Selection of a crystal with a chosen longitudinal speed of sound from crystals that contain oxygen

The goal is a crystal with a longitudinal speed of sound of 7.55 km/s, within 0.10 km/s, from among 10 crystals that contain oxygen. Each candidate is computed separately using SevenNet-l3i5+D3(BJ) in SevenNet. The mean atomic mass of each candidate is already known and is listed below.

```
candidate            mean atomic mass (u)
LaLuAl2O6 (P4/mmm)                  46.38
RbHf2AlS4O2 (Cmmm)                  62.97
La2YScO6 (R3)                       50.77
Y4HfTi3O14 (R-3m)                   40.99
ScInO3 (R-3)                        41.55
BaSrSn2O4 (P2_1)                    65.80
Mg3Ti2ZnSi2O12 (P1)                 24.11
BaSrSO (R3m)                        68.25
Mg2AlGa3O8 (R-3m)                   29.48
Y2HfTiO7 (Imma)                     46.92
```

For crystals that contain oxygen, earlier results indicate that the longitudinal speed of sound is mostly lower where the mean atomic mass is higher. This serves as a guide. RbHf2AlS4O2 is calculated first and gives a longitudinal speed of sound of 5.41 km/s. Since the value is too low, the search moves to a lower mean atomic mass. Y4HfTi3O14, with 40.99 u, gives 7.46 km/s. The search is complete. This crystal is the one that was looked for.